# Target volume per atom for AlB2N3 (Cm): scan of biaxial strain in the (001) plane

Calculations with rev-vdW-DF2 in Quantum ESPRESSO 7.5 determine the biaxial strain in the (001) plane that brings the volume per atom of AlB2N3 (Cm) to 8.564 Å³ within 0.020 Å³. Calculations can be run at -1, 0, +1 and +2 % and at no other settings.

At 0 % the value is 8.725 Å³. It is known that stretching a crystal usually gives it more volume. With the value too high, this favours −1 %, which gives 8.572 Å³. That matches 8.564 Å³ within tolerance, and the search stops here, after two runs.